### Screening crystals that contain magnesium for a target Young's modulus

Which of 12 crystals that contain magnesium reaches a Young's modulus of 40.9 GPa within 9.0 GPa? We answer this by calculating each candidate in turn with WC in SIESTA 5.4.2. Each candidate already has a calculated mean nearest-neighbour distance, shown in the table.

```
candidate,structure,mean nearest-neighbour distance (Å)
Mg3Pb2As2O2,I4/mmm,2.480
MgHgTe2,P3m1,2.822
MgZn2Se3,I-4m2,2.489
CaMg2N2,P-3m1,2.221
MgCdO2,P-4m2,2.051
Mg3ZnO4,Cmmm,2.112
MgZnO2,Pmn2_1,1.953
Mg5Cd3Se8,P222,2.589
Mg2TeSe,R3m,2.648
MgZn2CdSe4,P-42m,2.516
Mg3ZnO4,R-3m,2.116
MgCdSi2As4,I-4,2.444
```

Earlier results for crystals that contain magnesium show that those with a larger mean nearest-neighbour distance mostly have a lower Young's modulus. This guides the choice of candidates.

1. The search starts with MgZnO2 and yields 76.4 GPa.
2. The result exceeds the target. We therefore pick MgCdO2, whose mean nearest-neighbour distance is larger at 2.051 Å, and obtain 72.6 GPa.
3. Since the value lies above the target, we choose a larger mean nearest-neighbour distance and calculate Mg3ZnO4 (R-3m) (2.116 Å), which gives 271.6 GPa.
4. Against expectation from the mean nearest-neighbour distance, the value for Mg3ZnO4 (R-3m) lies further from the target. We carry on with the search. Since the value lies above the target, we choose a larger mean nearest-neighbour distance and calculate MgHgTe2 (2.822 Å), which gives 30.4 GPa.
5. Since the value lies below the target, we choose a smaller mean nearest-neighbour distance and calculate Mg2TeSe (2.648 Å), which gives 34.9 GPa.

With this result the search finds its crystal and stops after five runs.